The question was which of 9 films with (110) faces has a surface energy of 0.48 J/m², within 0.04 J/m². I calculated the surface energy one candidate at a time with HSE06 in VASP 6.6.1.

From calculations done before, the mean nearest-neighbour distance of each candidate is as follows:

```
candidate	crystal structure	film	mean nearest-neighbour distance (Å)
SiN2(110)	Pa-3	6.3 Å	1.5787
Pb3TeSe2(110)	P2/m	11.4 Å	2.9242
TaNO(110)	P2_1/c	3.5 Å	1.9096
CdZnS2(110)	I-42d	6.0 Å	2.3348
AlInP2(110)	I-42d	6.0 Å	2.3780
SnS2(110)	I-42d	10.1 Å	2.3437
TlCl(110)	rock salt	11.2 Å	3.1244
MgZnSe2(110)	I-42d	6.2 Å	2.4359
Mg3BN3(110)	P4/mmm	8.7 Å	1.7403
```

Among films with (110) faces, a larger mean nearest-neighbour distance has mostly gone with a lower surface energy in earlier results. That steered which candidate I picked next.

Starting with Pb3TeSe2(110), I got a surface energy of 0.32 J/m².

That is too low, so the next candidate needed a smaller mean nearest-neighbour distance: MgZnSe2(110), with 2.4359 Å. It gave 0.45 J/m².

This one fits, and the search ended after two runs.